Among 14 films that contain calcium, find one with an ionisation energy of 8.6 eV to within 0.2 eV. Each candidate needs its own PBE calculation in VASP 6.6.1. Each candidate's band gap is already known from earlier work. Here they are.

```
candidate         crystal structure                    film  band gap (eV)
Ca2BrF3(010)                      –  8 Å, Br at the surface          2.407
SrCaH4(100)                  Pmn2_1                   5.6 Å          3.244
CaF2(010)                    Pmc2_1                   4.2 Å          6.022
CaV2O6(010)                    C2/m                   5.5 Å          2.761
SrCaSi(001)                    Pnma                   9.1 Å          0.255
Na6Ca2HgO6(110)                   –  7 Å, Ca at the surface          0.677
CaC2(001)                      Cmcm                   9.5 Å          0.183
Ca2NCl(11-20)                 P-3m1                   5.4 Å          0.454
Ca4TeCI2(010)                  C2/m                   8.3 Å          0.930
Ca2PbO4(010)                   Pbam                   9.9 Å          1.604
CaSeO3(110)                    Pnma                   5.2 Å          4.547
CaGa2GeTe(11-20)             P6_3mc                   4.2 Å          0.660
CaMgC4(010)                      Cm                   5.5 Å          2.461
SrCaGe(001)                    Pnma                  18.4 Å          0.151
```

We use a rule from earlier results for films that contain calcium. A larger band gap usually comes with a higher ionisation energy. This guides the choice. We begin with CaGa2GeTe(11-20). It gives 4.2 eV. That is too low. So we pick a crystal with a larger band gap: CaSeO3(110), whose band gap is 4.547 eV. It gives 6.4 eV. A larger band gap should bring the value up. So we try CaF2(010), at 6.022 eV. The result is 8.6 eV. The search ends here. This crystal is the one.